Which of 13 films that contain silicon has an ionisation energy of 6.1 eV, within 0.1 eV? The ionisation energy is calculated for one candidate at a time, with PBEsol in GPAW. All structures come from an earlier relaxation with r2SCAN. The band gap of every candidate is known from earlier calculations. We list them below.

<table>
<tr><th>candidate</th><th>crystal structure</th><th>film</th><th>band gap (eV)</th></tr>
<tr><td>SiC(10-10)</td><td>wurtzite</td><td>8.0 Å, H-capped</td><td>2.984</td></tr>
<tr><td>Rb2SiF6(110)</td><td>Fm-3m</td><td>12.2 Å</td><td>6.660</td></tr>
<tr><td>SiGeO4(001)</td><td>P2/c</td><td>4.7 Å</td><td>3.943</td></tr>
<tr><td>Si2N2O(010)</td><td>Cmc2_1</td><td>5.5 Å</td><td>2.915</td></tr>
<tr><td>Si2Sn(100)</td><td>I-4m2</td><td>8.2 Å, H-capped</td><td>0.817</td></tr>
<tr><td>SnSiO4(110)</td><td>C222_1</td><td>10.2 Å</td><td>2.531</td></tr>
<tr><td>AlSiP3(001)</td><td>Pnma</td><td>6.1 Å</td><td>1.192</td></tr>
<tr><td>Si3Sn(010)</td><td>Fmm2</td><td>19.3 Å, H-capped</td><td>0.335</td></tr>
<tr><td>HfSiC2(11-20)</td><td>R3m</td><td>9.8 Å</td><td>0.769</td></tr>
<tr><td>SiGe(010)</td><td>Ama2</td><td>11.1 Å, H-capped</td><td>1.007</td></tr>
<tr><td>MgSiO3(001)</td><td>C2/c</td><td>7.4 Å</td><td>3.045</td></tr>
<tr><td>Si5Sn(11-20)</td><td>P3m1</td><td>7.9 Å, H-capped</td><td>1.165</td></tr>
<tr><td>BeSiAs2(110)</td><td>I-42d</td><td>11.3 Å</td><td>0.489</td></tr>
</table>

For films that contain silicon, earlier results link the band gap and the ionisation energy. A larger band gap mostly means a higher ionisation energy. The choice of candidates follows this rule.

1. First, AlSiP3(001) is calculated. The result is 5.0 eV.
2. This is under the target. Next is Si2N2O(010), with a larger band gap of 2.915 eV. The result is 6.1 eV.

The value fits the target within the tolerance. The search ends after two runs.